The question was which of 12 crystals that contain scandium would reach a band gap of 2.95 eV, to within 0.20 eV. To answer it, the band gap was calculated for one candidate after another with r2SCAN, using the unnamed code. The following table gives the volume per atom of the candidates, which had been calculated earlier.

| candidate | structure | volume per atom (Å³) |
|---|---|---|
| Y2Sc3GaN6 | R3 | 14.333 |
| ScAl2GaAs4 | P4/mmm | 19.081 |
| ScNbB2 | Pmn2_1 | 12.201 |
| YSc5N6 | C2/m | 11.950 |
| Sc2GaIn2N5 | R-3m | 11.464 |
| ScAlO3 | R3c | 9.757 |
| Sc2TeSe | R-3m | 22.849 |
| Sc2Ni3S2 | R-3m | 14.952 |
| LaSc3InN5 | Imm2 | 13.214 |
| Sc3InB | Pm-3m | 20.520 |
| ScGaO3 | R3c | 10.602 |
| LuScAlBiO6 | R3 | 12.143 |

Since earlier results for crystals that contain scandium mostly paired a larger volume per atom with a smaller band gap, this was used to decide which candidate to try.

The first calculation was for ScNbB2, and the result was 0.00 eV. The value was too low. The next candidate therefore had a smaller volume per atom: ScAlO3, with 9.757 Å³, which gave 5.26 eV. A linear estimate from the last two results placed the target at a volume per atom of about 10.830 Å³. The nearest candidate left was ScGaO3 (10.602 Å³), which gave 4.67 eV. Because the result was too high, the search turned to a larger volume per atom. LuScAlBiO6, with a volume per atom of 12.143 Å³, gave 2.97 eV. This identified the crystal that had been sought, so no more candidates were checked.